Reaching a target lattice parameter a in Ga3PN2 (P6_3mc) by adjusting the pressure

We seek the pressure at which Ga3PN2 (P6_3mc) has a lattice parameter a of 3.35 Å, to within 0.01 Å. The answer comes from AM05 calculations run in SIESTA 5.4.2. Runs can be carried out at 0, 1.5, 3 and 6 GPa, and at no other setting.

The first setting tried is 1.5 GPa. It gives 3.39 Å. Because pressure usually shortens the lattice parameters, the search can respond to a value that is too high in a definite way. It continues with 3 GPa. That run gives 3.38 Å.

The last two runs define a straight line that meets the target at roughly 7.5 GPa. The setting 6 GPa lies closest to this. It gives 3.35 Å. This result is within the tolerance. No further run is needed.